**Which pressure yields the wanted density for SnPbSeS (P-6m2)**

At what pressure does SnPbSeS (P-6m2) have a density of 5.67 g/cm³, within 0.03 g/cm³? rev-vdW-DF2 runs in Quantum ESPRESSO 7.5 are used to find out. At 0, 0.5, 1 and 2 GPa a run is possible, and at no other setting.

A first calculation at 1 GPa returns 5.42 g/cm³. The value so far is too low. Since pressure raises the density, the next setting is 2 GPa. It gives 5.67 g/cm³. Here the search ends, since the result is within the tolerance.